The question here is which share of Hg replaced by Cd gives Zn5Hg3S8 (Pm) a formation energy of -0.647 eV/atom, to within 0.008 eV/atom. Calculations with LDA, run in GPAW 26.7.0, are used to answer it. Calculations are available only at the following settings: 0, 33.3, 66.7 and 100 %.

Run 1 is made at 66.7 %. It gives -0.753 eV/atom. The value lies below the target, and a single point does not tell the direction, so we try 33.3 % next and obtain -0.701 eV/atom. The change was in the right sense but too small. A run further along, at 0 %, returns -0.648 eV/atom. This value satisfies the tolerance, so the protocol stops at this point.